### Worked example: a target effective hole mass among crystals of three elements

Task: search 10 crystals of three elements for an effective hole mass of 0.54 mₑ within 0.05 mₑ, running rVV10 in VASP for one candidate at a time. Before these calculations, the crystal structures were relaxed with PBEsol.

From earlier calculations, the candidates have the following values of band gap.

```
candidate          band gap (eV)
Al2SbAs (P-4m2)             0.68
B2PN (I-42d)                2.51
MgSc2O4 (spinel)            3.87
MgSc2S4 (spinel)            1.52
Sr2ZrO4 (I4/mmm)            3.29
Al3AsP2 (Imm2)              1.49
NaBiS2 (I4_1/amd)           0.83
YNbO4 (P2/c)                3.49
MgSc2Se4 (spinel)           1.01
Si6Ge7Sn (R3)               0.63
```

Earlier results for crystals of three elements show that a larger band gap mostly goes with a larger effective hole mass. This guides the choice.

Candidate 1 is Si6Ge7Sn, which gives 0.12 mₑ. The result is below the target, so we move to a larger band gap and take MgSc2S4, at 1.52 eV. Result: 0.56 mₑ. Its value matches 0.54 mₑ within the tolerance, so this is the crystal looked for.